Finding the share of Mg replaced by Zn at which Mg4SiSnO8 (F-43m) reaches a given effective electron mass

At which share of Mg replaced by Zn does the effective electron mass of Mg4SiSnO8 (F-43m) reach 0.31 mₑ, within 0.01 mₑ? r2SCAN+D3(BJ)-ATM calculations in the unnamed code answer this. Calculations are available only at the following settings: 0, 25, 50, 75 and 100 %.

The first run, at 75 %, gives 0.29 mₑ. The value is too low. With only one run the direction is unknown, so a second run follows at 25 %, giving 0.33 mₑ. A straight line through the two latest runs gives about 50 %. Rounded to the nearest setting, 50 %, the run yields 0.31 mₑ. The result meets the target of 0.31 mₑ within the tolerance, so no further run is needed. The search took three runs.